**A search among crystals of space group R32 that contain oxygen for a prescribed electronic permittivity**

Sequential PBEsol calculations in VASP are used to identify, among 14 crystals of space group R32 that contain oxygen, a crystal with an electronic permittivity of 4.0 within 0.1.

Previously calculated minimum direct gaps for all candidates are as follows.

| candidate | minimum direct gap (eV) |
|---|---|
| LaYGa2O6 | 3.90 |
| MgHfO3 | 4.70 |
| GaInO3 | 1.78 |
| YScO3 | 4.42 |
| CdTiO3 | 2.06 |
| RbBe2BO3F2 | 6.08 |
| MgSnO3 | 2.35 |
| LuYAl2O6 | 5.32 |
| MgSiO3 | 5.28 |
| ScGaO3 | 3.89 |
| YGaO3 | 3.33 |
| LaScAl2O6 | 3.82 |
| LaYAl2O6 | 4.57 |
| YAl2GaO6 | 2.67 |

Candidates are ordered using a trend found earlier for crystals of space group R32 that contain oxygen, in which a larger minimum direct gap mostly goes with a lower electronic permittivity. Starting with ScGaO3, the electronic permittivity is 4.6. This is above the target, so the next candidate has a larger minimum direct gap: MgHfO3, with a minimum direct gap of 4.70 eV. It gives 4.0. The crystal therefore matches the target of 4.0 within tolerance, after two runs.